We look for the strain along [001] under uniaxial stress at which TiSn3Se4S4 (C2/m) has a mean nearest-neighbour distance of 2.555 Å. A deviation of up to 0.001 Å is accepted. The calculations use r2SCAN in VASP 6.6.1. Runs can be carried out at -2.4, -1.2, 0, +1.2 and +2.4 % and at no other settings.

We begin with a run at 0 %. This gives 2.561 Å. The current value is too high. From physics, stretching a crystal usually moves its atoms apart. The search therefore moves to -2.4 %. This run gives 2.555 Å. This is within the tolerance of the target. The search stops here.